At which biaxial strain in the (001) plane does the volume per atom of Hf2Ag (I4/mmm) come to 19.69 Å³, within 0.03 Å³? The following runs with PBEsol in the unnamed code settle this. Calculations are available only at the following settings: -1.5, 0, +1.5 and +3 %.

At +1.5 %, the first calculation gives 20.12 Å³. The current value is too high. Since stretching a crystal usually gives it more volume, the next setting has to lie on the side that corrects this, which is -1.5 %. It gives 19.70 Å³. With that, the target is reached within the tolerance and the workflow stops.